Using PBE in VASP 6.6.1, we determine at which thickness of a film with (100) faces the mean nearest-neighbour distance of Mg4ZnPd (C2/m) comes to 2.775 Å, within 0.001 Å. For this question, results exist at 5.1, 10.1, 15.2 and 20.2 Å only.

The first run, at 20.2 Å, gives 2.767 Å. Run one used an extreme setting and fell short of the target. With only one direction left to try, 15.2 Å came next and gave 2.768 Å. The direction was right but the step too short. A run further on, at 5.1 Å, gives 2.793 Å. The target lies between the results at 5.1 Å and 15.2 Å, so the next run is at 10.1 Å, between the two. It gives 2.775 Å. This is within the tolerance, so the search ends here.